To find the thickness of a film with (10-11) faces at which Ti (P6/mmm) has a density of states near the Fermi level of 0.734 states/eV per atom (within 0.020 states/eV per atom), I did a series of HSE06 runs with the unnamed plane-wave code. These calculations start from structures relaxed earlier with r2SCAN. I should mention that I'm limited to 6.8, 11.4, 15.9 and 20.5 Å, and runs at any other setting aren't possible.

The first run, at 6.8 Å, gave 0.982 states/eV per atom.

The first run used a setting at one end of the range, and its result was too high. That leaves only the settings on one side, so I tried 11.4 Å next, which gave 0.745 states/eV per atom. That falls within the tolerance, so no further runs were needed.